# Mean nearest-neighbour distance of CsSnI2Br (P4/mmm) as a function of strain along [100] under uniaxial stress

Search for the strain along [100] under uniaxial stress that brings the mean nearest-neighbour distance of CsSnI2Br (P4/mmm) to 3.2377 Å, within 0.0007 Å. The values are calculated with PBEsol in VASP. Runs can be made only at -2, -1, 0, +1 and +2 %. Settings in between cannot be run.

At 0 %, the first run gives 3.2320 Å. Because stretching a crystal usually moves its atoms apart and the current value is too low, the next setting to try is +1 %. This yields 3.2356 Å.

Draw a straight line through the last two results. It meets the target at roughly +1.6 %. Next run: +2 %, giving 3.2393 Å. The search ends without a match. The target 3.2377 Å falls between the results for +1 % and +2 %, two neighbouring settings. Neither lies within the tolerance. +2 % comes closest, at 3.2393 Å. Linear interpolation puts the target near +1.6 %.